For KF (rock salt), we search for the pressure that brings the entropy at 298 K to 27.9 J/(K·mol of atoms), allowing a deviation of 0.4 J/(K·mol of atoms). All runs use PET-OMAD-S in UPET 0.3.1. Only the following settings are available for runs: 0, 5, 10 and 15 GPa.

Starting at 0 GPa, we find 34.2 J/(K·mol of atoms). The result at the extreme setting exceeds the target, which leaves settings on a single side. Of these, 5 GPa is the next to run, and it returns 30.0 J/(K·mol of atoms). We moved in the right direction, but not far enough. The next run, at 10 GPa, gives 27.7 J/(K·mol of atoms). That is within the tolerance, and the search is complete.